### Finding a crystal with a given formation energy among crystals that contain lanthanum

The question is which of 12 crystals that contain lanthanum has a formation energy of -2.0900 eV/atom within 0.1000 eV/atom. To answer it, we calculate the formation energy with PBEsol in VASP 6.6.1, taking the candidates one by one.

Each candidate's volume per atom is already available from earlier calculations, and the table below sets these values out.

| candidate | structure | volume per atom (Å³) |
|---|---|---|
| LaLuAl2O6 | Imm2 | 10.4 |
| LaCo3Si2 | P6/mmm | 14.0 |
| La2AlGaSe6 | P4/mmm | 23.6 |
| LaMgInO4 | I4mm | 12.5 |
| LaMg2SbO6 | R-3 | 12.9 |
| KLaZrRuO6 | F-43m | 12.8 |
| LaCeCu2Sn2 | P-6m2 | 23.1 |
| La2YCu3O6 | C2/m | 16.8 |
| La2ScAlO6 | R-3 | 11.9 |
| La2Hf2O7 | Fd-3m | 13.9 |
| La2Y2ScAl3O12 | P-4 | 10.9 |
| NaLaTa2O7 | I-4m2 | 14.6 |

Our choice is guided by earlier results for crystals that contain lanthanum, in which a larger volume per atom mostly went along with a higher formation energy.

We start with La2Y2ScAl3O12, whose formation energy comes out as -3.4501 eV/atom. As the last result is too low, we pick LaCeCu2Sn2, whose volume per atom of 23.1 Å³ is larger, and find -0.5261 eV/atom. A linear estimate from the last two results places the target near a volume per atom of 16.6 Å³. Among those left, La2YCu3O6 comes closest with 16.8 Å³, and the calculation gives -2.3806 eV/atom. So the search comes to an end without finding the crystal. If the guiding rule holds, its volume per atom ought to lie between 16.8 Å³ and 23.1 Å³, and the results gathered so far agree with that, but no candidate we have not yet tried has a volume per atom in this range. The closest value we obtained was -2.3806 eV/atom, for La2YCu3O6.